This memo tracks a search on GeSnO4 (Cmmm). The pressure is varied until the mean nearest-neighbour distance is 1.951 Å within 0.001 Å. All runs use SevenNet-l3i5 in SevenNet 0.13.0. The run grid is fixed at 0, 2.5, 5 and 7.5 GPa. Points between these settings cannot be run.

At 7.5 GPa, the first calculation gives 1.925 Å. The last result was too low. The next step follows because pressure usually brings the atoms closer together. It is 5 GPa, which gives 1.933 Å. A straight line through the last two runs reaches the target at about -0.6 GPa. The nearest available setting is 0 GPa. It gives 1.951 Å. This falls within the tolerance, and the search is done.